Matching a required maximum zone-centre phonon frequency without LO shift within a set of crystals of the CsCl type

Among 10 crystals of the CsCl type, the search looks for one with a maximum zone-centre phonon frequency without LO shift of 103.23 cm⁻¹, within 9.00 cm⁻¹. Each candidate is calculated separately with PBEsol+U in VASP 6.6.1. For all candidates, the mean atomic mass is known beforehand:

\begin{tabular}{lr}
\hline
candidate & mean atomic mass (u) \\
\hline
GdAg & 132.56 \\
MnAl & 40.96 \\
ScAl & 35.97 \\
MgCd & 68.36 \\
CdAg & 110.14 \\
TiAl & 37.42 \\
LaAg & 123.39 \\
ScAg & 76.41 \\
LiAg & 57.41 \\
MgSc & 34.63 \\
\hline
\end{tabular}

In crystals of the CsCl type, the maximum zone-centre phonon frequency without LO shift is mostly lower when the mean atomic mass is higher, as earlier results show. The search uses this trend to pick candidates.

The first run, for MgSc, yields a maximum zone-centre phonon frequency without LO shift of 266.26 cm⁻¹. The result is too high, so the next candidate has a higher mean atomic mass: CdAg, with 110.14 u. It gives 138.65 cm⁻¹. Drawing a straight line through the last two results places the target near a mean atomic mass of 131.10 u. Next is GdAg (132.56 u), which gives 109.67 cm⁻¹. The value meets the target 103.23 cm⁻¹ within the tolerance, so this crystal is the result of the search.